Using VASP at the PBEsol level, we searched for the biaxial strain in the (001) plane giving TiSn2Pb3O9 (Pm) a minimum direct gap of 2.16 eV, within 0.02 eV. We can carry out calculations at -0.8, 0, +0.8 and +1.6 %, and at no other settings.

At 0 % the result is 2.00 eV.

The value lies below the target, so a second point at +0.8 % was calculated to fix the direction. It gives 1.86 eV.

A straight line through the last two runs reaches the target at about -0.91 %. The nearest available setting is -0.8 %, which gives 2.16 eV.

Close enough to 2.16 eV, so the search is complete.